A screen of films that contain indium for a desired surface energy

Calculations with r2SCAN in VASP 6.6.1 are used to search 14 films that contain indium for one whose surface energy comes to 1.423 J/m², allowing a deviation of 0.050 J/m², with one candidate calculated at a time. Earlier calculations have already provided the mean nearest-neighbour distance for every candidate, and these values are collected below.

```
candidate	crystal structure	film	mean nearest-neighbour distance (Å)
AlGaInAs3(010)	Imm2	6.2 Å	2.4901
InCl(001)	Cmcm	6.7 Å	2.7787
GaInN2(11-20)	R-3m	6.3 Å	2.0095
AlIn2SbP2(11-20)	P-3m1	3.8 Å	2.4841
Al2InBP4(11-20)	P3m1	9.4 Å	2.2135
InAuSb2(11-20)	P3m1	8.6 Å	2.6859
InAlSb2(11-20)	R3m	6.7 Å	2.7088
Al2GaInSb2P2(010)	Cm	10.4 Å	2.4593
Cr2In(100)	I4/mmm	9.0 Å	2.3604
YSc2InN4(100)	I4/mmm	9.3 Å	2.2378
In3AsP2(100)	I4/mmm	5.9 Å	2.7131
InN(10-10)	wurtzite	12.2 Å	2.1146
In2AsP(001)	P2_13	3.7 Å	2.5198
Ga2InAs2P(100)	Imm2	6.1 Å	2.4127
```

The choice of candidates is guided by earlier results for films that contain indium, in which the surface energy is mostly lower where the mean nearest-neighbour distance is larger.

Starting with AlGaInAs3(010), the calculation gives a surface energy of 0.749 J/m². Since this is too low, a crystal with a smaller mean nearest-neighbour distance is taken next: Al2InBP4(11-20), with a mean nearest-neighbour distance of 2.2135 Å, which gives 0.407 J/m². Against the rule of thumb, Al2InBP4(11-20) takes the value further from the target, so the mean nearest-neighbour distance evidently does not decide the outcome on its own. The search goes on from here. With the value too low, the next choice is GaInN2(11-20), which has a smaller mean nearest-neighbour distance of 2.0095 Å and gives 1.520 J/m². A linear estimate based on the last two results suggests a mean nearest-neighbour distance of about 2.0273 Å. Of the remaining crystals, InN(10-10) (2.1146 Å) lies nearest to this, and its result is 1.438 J/m². It follows that this is the crystal being looked for, found after four runs.